## Candidate search by band gap across crystals of space group P-43m that contain sulfur

Target: a band gap of 0.601 eV, within 0.070 eV, among 11 crystals of space group P-43m that contain sulfur. Each candidate is calculated in turn with LDA in VASP 6.6.1.

Listed below is the mean atomic mass of each candidate, known in advance.

| candidate | mean atomic mass (u) |
|---|---|
| ZnHg3S4 | 99.42 |
| Zn4SeS3 | 54.58 |
| ZnCd3S4 | 66.36 |
| Mg3ZnS4 | 33.32 |
| ZnCu3S4 | 48.03 |
| Zn3CdS4 | 54.60 |
| Cd4Te3S | 108.06 |
| Hg4Se3S | 133.92 |
| Zn4Se3S | 66.31 |
| Cd4TeS3 | 84.18 |
| Hg4SeS3 | 122.19 |

Within crystals of space group P-43m that contain sulfur, the mean atomic mass and the band gap have tended to move in opposite directions: those with a higher mean atomic mass mostly have a smaller band gap. This informs the choice.

1. Starting with Hg4SeS3 gives a band gap of 0.000 eV.
2. That is too low, so a crystal with a lower mean atomic mass is next: Cd4Te3S, with a mean atomic mass of 108.06 u. It gives 0.489 eV.
3. Linear estimate from the last two results: a mean atomic mass of about 104.82 u. The closest candidate left is ZnHg3S4, at 99.42 u, which yields 0.000 eV.
4. The result for ZnHg3S4 moved away from the target, against the rule of thumb, so mean atomic mass is not all that counts. The search continues. Since the result falls short, ZnCd3S4 is chosen for its lower mean atomic mass of 66.36 u. Result: 1.172 eV.
5. On a linear estimate, the target corresponds to a mean atomic mass of about 82.47 u. Running Cd4TeS3, the closest remaining candidate at 84.18 u, gives 0.565 eV.

This is the crystal the search was looking for, so it ends here.